This entry records a search among 8 iron vacancies for one with a defect formation energy of 2.47 eV, within 0.06 eV. Candidates are calculated one after another with PBEsol, using VASP.

Previously calculated values of the outward shift of the neighbours are as follows for each candidate.

```
candidate,crystal structure,defect,mean outward shift of neighbours (Å)
MnFe3,P4/mmm,"Fe vacancy (next to 8 Fe), cell of 31 atoms",-0.059
AlFe3H,Pm-3m,"Fe vacancy, cell of 39 atoms",-0.360
Fe2CoNi,P4/mmm,"Fe vacancy, cell of 31 atoms",-0.064
AlFe3N4,R3m,"Fe vacancy (site 1 of 3), cell of 31 atoms",0.114
CrFeO3,R32,"Fe vacancy, cell of 39 atoms",0.098
NbFeO4,P2/c,"Fe vacancy, cell of 23 atoms",0.194
Fe3CoB4,Amm2,"Fe vacancy (site 1 of 2), cell of 23 atoms",-0.030
SrFe2As2,I4/mmm,"Fe vacancy, cell of 24 atoms",-0.169
```

Among iron vacancies, a larger outward shift of the neighbours has mostly gone with a higher defect formation energy in earlier results. The search uses this to pick the next candidate.

The first candidate is the Fe vacancy in Fe3CoB4, with a defect formation energy of 1.89 eV. Too low, so the Fe vacancy in CrFeO3 is chosen next for its larger outward shift of the neighbours of 0.098 Å. Its result is 2.11 eV. As the result is too low, the search moves to a larger outward shift of the neighbours, choosing the Fe vacancy in NbFeO4 (0.194 Å). This gives 3.84 eV. Drawing a straight line through the two latest results gives an outward shift of the neighbours of about 0.118 Å. The Fe vacancy in AlFe3N4, with 0.114 Å, is the nearest of those remaining and gives 2.32 eV. Search closed after four runs. On the evidence gathered, the wanted outward shift of the neighbours should lie between 0.114 Å and 0.194 Å. None of the candidates not yet calculated falls in that window. Of those calculated, the Fe vacancy in AlFe3N4 came nearest, at 2.32 eV.